The task in this entry is to find the biaxial strain in the (001) plane at which the volume per atom of HfZn2 (cubic Laves) comes to 16.366 Å³, with a tolerance of 0.030 Å³. I use PET-OMat-S in UPET. For this question I am restricted to runs at -0.8, 0, +0.8 and +1.6 %.

At 0 % the result is 16.523 Å³. So far the result is too high. It is known that stretching a crystal usually gives it more volume. This points me to −0.8 %, and that run gives 16.357 Å³. With this value inside the tolerance, the search is complete after two runs. Interpolation between the runs puts exactly 16.366 Å³ at about −0.757 %.